This search looks for the biaxial strain in the (001) plane that brings the mean nearest-neighbour distance of B2SbAs (P-4m2) to 2.1509 Å. A deviation of up to 0.0020 Å is accepted. All runs use PBE+D4 in VASP 6.6.1. Runs were possible only at the settings 0, +1.2, +2.4 and +3.6 %.

A first calculation at 0 % returns 2.1362 Å. The result so far is too low. It is known that stretching a crystal usually moves its atoms apart. The next run therefore uses +2.4 %. It gives 2.1635 Å. The last two runs suggest, on a straight line, a setting of about +1.3 %. The closest available choice is +1.2 %, which gives 2.1498 Å. The result is within the tolerance. No further runs are needed.